The task is to find a thickness of a film with (11-20) faces for MgHgTeSe (R3m). At that thickness of a film with (11-20) faces, the mean nearest-neighbour distance should be 2.6481 Å, within 0.0009 Å. Calculations with MACE-MPA-0+D3(BJ) in MACE answer this. The settings at which a calculation may be performed are restricted to 6.7, 9, 11.2 and 13.5 Å.

The first run is at 13.5 Å. It gives 2.6597 Å. The first value was too high. It came from a setting at the end of the range. Every other setting lies on the same side. We try 11.2 Å and get 2.6533 Å. The value moved toward the target. It did not reach it. A run at 9 Å, further in the same direction, gives 2.6484 Å. The target is met within the tolerance. That ends the search after three runs.

Here are all the runs described above. They are listed in the order they were made.

| thickness (Å) | mean nearest-neighbour distance (Å) |
|---|---|
| 13.5 | 2.6597 |
| 11.2 | 2.6533 |
| 9 | 2.6484 |